This search asks which of 12 crystals that contain zinc reaches a band gap of 1.018 eV, with a tolerance of 0.100 eV. The calculations use r2SCAN in the unnamed code and treat the candidates one by one.

We can draw on earlier calculations here, since they give the mean nearest-neighbour distance of every candidate. The table that follows summarizes them.

```
candidate          structure  mean nearest-neighbour distance (Å)
Ba2ZnWO6               Fm-3m                                2.138
Zn3Au             Cu3Au type                                2.757
Zn6Te3Se2S              P3m1                                2.485
Ca2ZnTe3              P6_322                                3.094
Ca3ZnF8                Pm-3m                                2.258
ZnCdTe2                  R3m                                2.698
LaZnPO                P4/nmm                                2.422
ZnAl2SiAs4             I-42m                                2.400
ZnAgF3      cubic perovskite                                2.157
ZnGa2GeN4              I-42m                                1.906
ZnCdTeSe                Pmm2                                2.582
MgZnTe2                I-42d                                2.693
```

For crystals that contain zinc, earlier results suggest that a larger mean nearest-neighbour distance usually goes together with a smaller band gap. This gives us a useful hint about which candidate to try next.

1. The first candidate is Zn3Au, and the calculation gives a band gap of 0.000 eV.
2. That falls short of the target, so we move to a smaller mean nearest-neighbour distance and calculate Zn6Te3Se2S (2.485 Å). The result is 0.952 eV.

That is close enough to 1.018 eV, which makes this crystal the one we wanted. We needed two runs to find it.